### Search for a target density among crystals that contain arsenic

Among 11 crystals that contain arsenic, the one with a density of 5.20 g/cm³, within 0.10 g/cm³, is sought. Candidates are calculated one after another with r2SCAN, using VASP. The candidates and their known mean atomic mass are listed below.

| candidate | structure | mean atomic mass (u) |
|---|---|---|
| Al2SbAs | P-3m1 | 62.66 |
| In7As3P4 | R3m | 82.31 |
| Al2BAs3 | P3m1 | 48.26 |
| ScAs | rock salt | 59.94 |
| Cd2GePbAs4 | I-4 | 100.54 |
| Ca3Ag3AsP2 | P-62m | 64.52 |
| CuAg5As2S8 | C2 | 63.08 |
| Ga5AsP3N | R3m | 53.05 |
| Ga3InSbAs3 | Cm | 83.81 |
| Bi2AsSeCl | I-4m2 | 121.46 |
| Au4As5P | Cm | 119.35 |

Among crystals that contain arsenic, earlier calculations indicate that those with a higher mean atomic mass generally also have a higher density, and the selection was made on this basis.

The first calculation, for ScAs, yields a density of 4.84 g/cm³. The value falls short of the target. The next candidate therefore has a higher mean atomic mass: Ca3Ag3AsP2, at 64.52 u, which gives 5.24 g/cm³. As the result lies within the tolerance, the search ended with this crystal.